**Finding the biaxial strain in the (001) plane at which BaSrTi2O6 (I4mm) reaches a target mean nearest-neighbour distance**

We sought the biaxial strain in the (001) plane at which the mean nearest-neighbour distance of BaSrTi2O6 (I4mm) reaches 2.115 Å, within 0.004 Å, using r2SCAN calculations in VASP. Within this study, runs can be made at -2.4, -1.2, 0, +1.2 and +2.4 % and at no other setting.

We started at 0 %, which gives 2.094 Å.

At this stage the result was too low. It is known that stretching a crystal usually moves its atoms apart, so +1.2 % was chosen next, giving 2.115 Å.

No further settings were tried, as this value falls within the tolerance. The search thus required two runs.